For InAuTeSe (P3m1), the pressure is sought at which the volume per atom equals 31.3 Å³ to within 0.3 Å³. The runs use SevenNet-l3i5 in SevenNet 0.13.0. Calculations can be done at 0, 2, 4 and 6 GPa and at no other setting.

Starting at 6 GPa, the result is 28.5 Å³. It is known that pressure lowers the volume per atom. With the current value too low, the search continues at 2 GPa, which yields 30.5 Å³. A straight line through the last two runs reaches the target at about 0.4 GPa. The nearest setting available is 0 GPa, which gives 31.8 Å³. No available setting meets the target. The target of 31.3 Å³ falls between the results of the neighbours 0 GPa and 2 GPa, neither of which is close enough, and the nearer one is 0 GPa at 31.8 Å³. Linear interpolation places the target at about 0.8 GPa.